Calculations (PBE+D3(BJ), SIESTA) are used to find at which share of Al replaced by Ge the maximum gap near the Fermi level of Al2O3 (C2/m) equals 4.399 eV, to within 0.100 eV. Geometries: relaxed earlier with PBE. Only the settings 0, 8.33, 12.5 and 25 % are available for calculation.

At 12.5 %, 2.098 eV is obtained.

This is too low. The direction is not known from one run, so a second run is made at 25 %. It gives 1.500 eV.

Moving the other way, to 0 %, a value of 4.383 eV is obtained.

The result lies within the tolerance of the target, so the search was ended after three runs.